Search among crystals that contain phosphorus for a given band gap

Search among 13 crystals that contain phosphorus for a band gap of 1.3 eV, tolerance 0.1 eV. Each candidate run separately with G0W0@PBE in ABINIT 10.8.3. Note on geometry. Relaxed earlier with PBEsol, a different method.

Candidates and their mean atomic mass, known in advance:

| candidate | mean atomic mass (u) |
|---|---|
| AlBPN (P3m1) | 20.69 |
| LiZnP (half-Heusler) | 34.43 |
| Ga3SbAsP (Cm) | 72.80 |
| OsAsP (P2/m) | 98.71 |
| GaInP2 (P-4m2) | 61.62 |
| NaLi2P (Heusler) | 16.96 |
| InP (zinc blende) | 72.90 |
| AlIn2AsP2 (Cm) | 65.58 |
| Ga2BP3 (P3m1) | 40.53 |
| GaBP2 (P3m1) | 35.62 |
| LiPF4 (P-43m) | 18.98 |
| NaSnP (P6_3mc) | 57.56 |
| Al3SbAsP (Cm) | 51.43 |

Earlier results on crystals that contain phosphorus: as the mean atomic mass rises, the band gap mostly falls. A higher mean atomic mass usually means a smaller band gap. This guides which candidate to try.

LiPF4 first. Result: 6.3 eV. Too high. Next comes OsAsP, whose mean atomic mass is higher at 98.71 u. Its result is 0.8 eV. This is below the target, so a crystal with a lower mean atomic mass is next: InP, with 72.90 u. It gives 1.3 eV. This is the one. We stop here.